## Screening crystals that contain lead for a target minimum direct gap

WC calculations in SIESTA 5.4.2, one candidate at a time, are used to find which of 11 crystals that contain lead reaches a minimum direct gap of 2.3 eV within 0.1 eV. Previously calculated formation energies of the candidates are given below.

\begin{tabular}{lrr}
\hline
candidate & structure & formation energy (eV/atom) \\
\hline
Zr2HfPb3O9 & Cmmm & -2.5989 \\
SrHfTiPbO6 & F-43m & -3.0106 \\
HgPbS2 & P3m1 & -0.3895 \\
Pb5Se2S3 & R-3m & -0.6239 \\
ZrTi2Pb3O9 & Pmm2 & -2.5265 \\
ZrHf2Pb3O9 & Pmm2 & -2.6712 \\
BaTi2PbO6 & P4/mmm & -3.0099 \\
Pb3Te2S & P-3m1 & -0.4658 \\
BaZr2PbO6 & Amm2 & -3.0741 \\
Ba2ZrPbO6 & P4/mmm & -2.6686 \\
ZrTiPb2O6 & I4mm & -2.5533 \\
\hline
\end{tabular}

Among crystals that contain lead, a higher formation energy has mostly gone with a smaller minimum direct gap in earlier results, and this guides the search.

The calculation begins with ZrTiPb2O6 and yields 2.5 eV. To lower the result, the next candidate has a higher formation energy: ZrTi2Pb3O9 at −2.5265 eV/atom, yielding 2.3 eV. With this result, the crystal matching 2.3 eV is found.